# Which of the films that contain sulfur meets an electron affinity target

Target electron affinity 3.141 eV, tolerance 0.080 eV, among 10 films that contain sulfur. Calculations one candidate at a time, PBE0@PBE in GPAW. Geometries come from an earlier relaxation with PBEsol.

Band gap of each candidate, from earlier calculations:

\begin{tabular}{lrrr}
\hline
candidate & crystal structure & film & band gap (eV) \\
\hline
Ge2TeS(010) & Cm & 8.0 Å & 1.79 \\
AgBiSCl2(100) & Cmcm & 6.0 Å & 3.69 \\
AlInS3(11-20) & R3c & 9.4 Å & 3.11 \\
MgCdS2(11-20) & P3m1 & 6.1 Å & 4.29 \\
ZnS(110) & zinc blende & 17.0 Å & 4.26 \\
BaCSNCl(010) & P2\_1/m & 4.6 Å & 6.09 \\
Zr3S2O4(100) & – & 8 Å, S at the surface & 3.23 \\
HfSO(001) & P2\_13 & 5.6 Å & 4.46 \\
In2TeS(100) & Pmn2\_1 & 8.4 Å & 2.08 \\
HfSnS4(010) & Pc & 12.6 Å & 2.13 \\
\hline
\end{tabular}

Guide for the search: in films that contain sulfur, earlier results pair a larger band gap mostly with a smaller electron affinity.

Starting with HfSnS4(010), the electron affinity comes out as 4.906 eV.

The result is too high. The next candidate is HfSO(001), with a larger band gap of 4.46 eV. It gives 2.263 eV.

A linear estimate through the last two points gives a band gap of about 3.69 eV. Candidate AgBiSCl2(100) (3.69 eV) is nearest and gives 3.645 eV.

Linear estimate from the last two results: band gap about 3.97 eV. Closest remaining candidate ZnS(110) (4.26 eV) gives 2.995 eV.

End of search, four runs in total. By the results and the rule used to choose candidates, the band gap sought lies between 3.69 eV and 4.26 eV. No untried candidate has a band gap in this window. Closest: ZnS(110), with 2.995 eV.